Finding a target electronic permittivity among crystals that contain lead

Which of 12 crystals that contain lead has an electronic permittivity of 4.25, within 0.09? The electronic permittivity is calculated with r2SCAN in the unnamed plane-wave code, one candidate at a time. Earlier calculations give the band gap of each candidate. The table lists these values.

| candidate | band gap (eV) |
|---|---|
| ThPbI5Br (Cc) | 2.83 |
| Th2Pb2IBr11 (P1) | 3.47 |
| Pb4TeSO10 (Cm) | 2.11 |
| ThPbI2Br4 (Cc) | 3.26 |
| SiPbO3 (cubic perovskite) | 2.19 |
| PbTiO3 (P4mm) | 2.15 |
| Li2PbF6 (P321) | 4.14 |
| PbCl2 (Pnma) | 4.31 |
| ThPbBr6 (P-31c) | 3.61 |
| Pb2SO5 (C2/m) | 3.61 |
| Ti2SnPbO6 (I4mm) | 1.41 |
| ThPbI6 (P-31c) | 2.74 |

Earlier work on crystals that contain lead shows a trend. A larger band gap mostly comes with a lower electronic permittivity. The next candidate is chosen with this in mind.

1. The first candidate is SiPbO3. Its electronic permittivity comes out at 5.44.
2. This is too high. So a crystal with a larger band gap is next: ThPbI2Br4, with a band gap of 3.26 eV. It gives 4.25.

This crystal meets the target of 4.25. No more candidates need testing.